**Search over biaxial strain in the (001) plane for a target density in PbTe (NiAs type)**

To find the biaxial strain in the (001) plane at which the density of PbTe (NiAs type) comes to 8.06 g/cm³ within 0.02 g/cm³, we ran optB88-vdW calculations in SIESTA 5.4.2. Only the settings -4.5, -3, -1.5 and 0 % were available for the runs.

At 0 %, the first calculation gave 7.64 g/cm³.
Because stretching a crystal usually lowers its density and the last result was too low, the next setting followed directly: -1.5 %. Its run gave 7.78 g/cm³.
From a linear estimate through the last two runs, the target lay at about -4.5 %. We ran the nearest available setting, -4.5 %, and got 8.07 g/cm³.
The run at -4.5 % gave 8.07 g/cm³, which met the target of 8.06 g/cm³. The search took three runs.

All runs described above are listed below in the order in which they were made.

\begin{tabular}{lr}
\hline
strain (\%) & density (g/cm³) \\
\hline
0 & 7.64 \\
-1.5 & 7.78 \\
-4.5 & 8.07 \\
\hline
\end{tabular}